Searching crystals of space group R3m for a target band gap

Among 10 crystals of space group R3m, we look for a band gap of 3.390 eV within 0.200 eV, computing each candidate with G0W0@PBE in VASP. The structures come from a prior relaxation with PBEsol. Each candidate comes with a known mean atomic mass, as listed here:

```
candidate  mean atomic mass (u)
ZrHfPb2O6                    78
LiHO                          8
KHO                          19
NaHO                         13
ScGaO3                       33
Tl3SbS3                     119
VTl3SeS3                    105
ScInN2                       47
Ga2AsP                       61
LiAlTe2                      72
```

Among crystals of space group R3m, a higher mean atomic mass has mostly gone together with a smaller band gap in earlier results, and the search makes use of this.

1. Candidate one is VTl3SeS3, which yields 2.654 eV.
2. Since the result is too low, we go to a lower mean atomic mass: ZrHfPb2O6, at 78 u, gives 3.500 eV.

That is within the tolerance, so the search has found its crystal.